Locating a specified elastic constant C13 among crystals that contain platinum

The search covers 9 crystals that contain platinum. Target: an elastic constant C13 of 165 GPa, tolerance 5 GPa. Each candidate is calculated separately with EAM in LAMMPS. Mean nearest-neighbour distance for each candidate, from earlier calculations:

| candidate | structure | mean nearest-neighbour distance (Å) |
|---|---|---|
| Co4PdPt | R-3m | 2.3763 |
| CoNi4Cu2Pt | P3m1 | 2.5031 |
| Fe2Co5Pt3 | P3m1 | 2.5248 |
| Pd5Pt3 | R-3m | 2.7409 |
| CoNi2Pt2 | R3m | 2.5449 |
| Pt5Mo | P-62m | 2.7527 |
| CoPt | WC type | 2.5741 |
| PdPt4 | R-3m | 2.7564 |
| Fe8Ni3Pt | P-3m1 | 2.5252 |

For crystals that contain platinum, earlier results show that those with a larger mean nearest-neighbour distance mostly have a higher elastic constant C13. The next candidate is chosen on this basis. The search starts with CoPt, which gives 188 GPa. The result is above the target, so the next candidate has a smaller mean nearest-neighbour distance: Fe2Co5Pt3, at 2.5248 Å. It gives 139 GPa. From a straight line through the two latest results, the target corresponds to a mean nearest-neighbour distance of about 2.5510 Å. The next candidate is CoNi2Pt2, at 2.5449 Å, with a result of 140 GPa. The mean nearest-neighbour distance window set by the results and the search rule, 2.5449 Å to 2.5741 Å, contains no untried candidate, so the search ends without a match. The closest result was for CoPt, which gave 188 GPa.